### Search for a target refractive index among crystals of three elements

Calculations with PBE in VASP 6.6.1 are used to find, among 13 crystals of three elements, one whose refractive index equals 2.0 within 0.1. One candidate is calculated at a time.

Values of minimum direct gap from earlier calculations are available for all candidates and are shown here.

```
candidate,structure,minimum direct gap (eV)
Al2InN3,Cmc2_1,2.2
Mg4Te3S,P-4m2,2.1
Mg2PBr,P3m1,1.8
LiAgF2,I-42d,1.4
Si3GeO8,Immm,3.5
ZrHfO4,Cmmm,3.7
Rb2BrCl,P4/mmm,4.2
CaZn3S4,Amm2,2.0
AlGaO3,R3c,3.7
ScInO3,R32,3.0
Rb2GeF6,P-3m1,5.8
HfSiO4,F-43m,4.8
RbLuS2,R-3m,3.1
```

In earlier results for crystals of three elements, the refractive index was mostly lower when the minimum direct gap was larger. This tendency is used to select among the candidates.

The first calculation, for Rb2BrCl, yields 1.6. Since the result is below target, ScInO3 is chosen for its smaller minimum direct gap of 3.0 eV. It gives 2.2. A straight line through the last two results puts the target at a minimum direct gap of about 3.4 eV. Of the remaining candidates, Si3GeO8 comes nearest (3.5 eV) and gives 1.9. This value lies within the tolerance, which identifies the crystal sought. The search stops after three runs.